Using SevenNet-0 in SevenNet, we calculate the Young's modulus of 11 crystals that contain vanadium one by one until we find a value within 8.00 GPa of 81.65 GPa.

The table below lists the formation energy of each candidate, taken from earlier calculations.

| candidate | formation energy (eV/atom) |
|---|---|
| VMo2N3 (P6_3/mmc) | -0.69 |
| VAg3 (Cu3Au type) | 0.28 |
| TaVSi4 (C2/m) | -0.39 |
| VNiPt (Imm2) | -0.44 |
| VCr2N3 (P-6m2) | -0.68 |
| NbV5Ni2 (P-4m2) | -0.13 |
| V6SnPb (Pm-3) | 0.11 |
| VMoH (Cm) | -0.13 |
| HfVN2 (P4/mmm) | -1.31 |
| HfVN2 (Pmmm) | -1.31 |
| Zr2V2WMo (C2/m) | -0.14 |

Among crystals that contain vanadium, a higher formation energy has mostly gone with a lower Young's modulus in earlier results, and this guides which candidate to try next. First up is HfVN2 (P4/mmm), with a calculated Young's modulus of 161.19 GPa. That is above the target, so the next candidate should have a higher formation energy: VMo2N3, whose formation energy is -0.69 eV/atom. It gives 376.26 GPa. The rule of thumb failed for VMo2N3, whose result moved away from the target. Formation energy is only part of the picture, and the search goes on. Since the value is too high, the next choice is VAg3, whose formation energy of 0.28 eV/atom is higher. It yields 82.63 GPa. That result is within the tolerance, so this crystal is the one sought.